Setting the electron affinity of SbBr3 (R-3) through the choice of number of layers

The aim is the number of layers that brings the electron affinity of SbBr3 (R-3) to 3.32 eV, within 0.01 eV. Calculations with PBE0@PBE in GPAW answer this. Prior to these calculations, the structures were relaxed with r2SCAN+D3(BJ). Computations were restricted to 1, 2, 3 and 4 layers.

We start at 3 layers, which gives 3.36 eV. This exceeds the target, and a single point does not show which way to move. A run at 2 layers gives 3.32 eV. The target of 3.32 eV is thus met within tolerance, after two runs.